Among 12 films that contain platinum, we look for one with a density of states near the Fermi level of 0.931 states/eV per atom ± 0.060 states/eV per atom. Candidates are calculated one by one with PBE in Quantum ESPRESSO 7.5.

Known mean nearest-neighbour distances of the candidates, from earlier calculations:

| candidate | crystal structure | film | mean nearest-neighbour distance (Å) |
|---|---|---|---|
| Pt2SiGe(010) | – | 12 Å, Ge at the surface | 2.4203 |
| NbAl3Pt2(110) | Pmc2_1 | 11.2 Å | 2.5382 |
| PdPtSi(110) | half-Heusler | 4.1 Å | 2.4238 |
| Pt3Ge2(100) | Cmcm | 7.1 Å | 2.5090 |
| Ni2Cu5Pt7(11-20) | – | 10 Å, Ni at the surface | 2.5832 |
| PdPt3(111) | Cu3Au type | 9.1 Å | 2.7797 |
| PtW(001) | Pmma | 10.0 Å | 2.7281 |
| CuPt(11-20) | R-3m | 8.2 Å | 2.6126 |
| PdPtGe2(010) | Pmn2_1 | 5.8 Å | 2.5221 |
| Pd2Pt(001) | I4/mmm | 5.9 Å | 2.7706 |
| Pt4Si2GePb(010) | – | 12 Å, Pb at the surface | 2.4474 |
| CoNiPt2(110) | Pmmm | 4.4 Å | 2.5645 |

Earlier results for films that contain platinum show that those with a larger mean nearest-neighbour distance mostly have a higher density of states near the Fermi level. This guides the choice.

Pt4Si2GePb(010) is calculated first and gives 0.426 states/eV per atom. The value falls short of the target, so the choice moves to a larger mean nearest-neighbour distance. NbAl3Pt2(110) (2.5382 Å) gives 0.555 states/eV per atom. The result is below the target. A larger mean nearest-neighbour distance is needed, so Ni2Cu5Pt7(11-20) (2.5832 Å) comes next and gives 0.903 states/eV per atom. This is the crystal sought, and the search stops here after three runs.